To find a crystal among 10 crystals that contain oxygen with an effective electron mass of 0.17 mₑ, within 0.04 mₑ, the candidates were calculated one by one with vdW-DF-C09, using SIESTA 5.4.2. These calculations were based on structures that had earlier been relaxed with PBE. Before the search, the minimum direct gap of every candidate was available from earlier work, and these values were tabulated as follows.

```
candidate   structure  minimum direct gap (eV)
La2LuAlO6          Pm                    3.926
La3LuCl4O4       I4mm                    4.195
Si3GeO8           R3m                    4.564
MgZnCdO3         P3m1                    0.544
LaYAl2O6          R32                    4.550
AlGaCu2O4       P-3m1                    1.922
SiGeSn2O8        Pmmm                    0.672
KLaZr2O6         Imm2                    3.583
Sr2ZrSnO6        Amm2                    2.501
CsLiNb2O6         R3m                    2.927
```

In selecting candidates, I relied on the trend found earlier for crystals that contain oxygen: those with a larger minimum direct gap mostly showed a larger effective electron mass.

The first candidate was KLaZr2O6, whose effective electron mass came out as 1.01 mₑ.

As the result lay above the target, SiGeSn2O8 was taken next for its smaller minimum direct gap of 0.672 eV, and it gave 0.19 mₑ.

This crystal therefore matched the target of 0.17 mₑ, and the search was complete after two runs.